# Biaxial strain in the (10-10) plane as a route to a target density in Ba3Nb2SnO9 (P-3m1)

The aim is to find the biaxial strain in the (10-10) plane at which Ba3Nb2SnO9 (P-3m1) has a density of 6.904 g/cm³, within 0.020 g/cm³. Each run is an r2SCAN calculation in VASP. The available settings are -2, -1, 0, +1 and +2 %, and no others can be run.

The search starts at 0 %. The result is 6.824 g/cm³. So far the result is too low. It is known that stretching a crystal usually lowers its density. This points to −2 % as the next setting, which gives 6.991 g/cm³.

A straight line through the last two points crosses the target at about −1.0 %. Of the available settings, −1 % is nearest. It gives 6.907 g/cm³. That meets the target within the tolerance, so the search finishes with three runs.